At which strain along [0001] under uniaxial stress does the transverse strain of AlFe2BiO6 (R3) reach 0.730 %, within 0.070 %? Calculations with PET-OMat-S in UPET 0.3.1 can answer this. Runs were possible at a fixed set of settings only. These were -3, -1.5, +1.5 and +3 %.

We start at +3 %. The result is -0.667 %. It is known that a crystal that is stretched in one direction usually shrinks across it. With the value too low, the search turns to -1.5 %. The result there is 0.352 %. A straight line through the last two runs hits the target at about -3.2 %. The nearest available setting is -3 %. It gives 0.701 %. That is within the tolerance, and the search ends.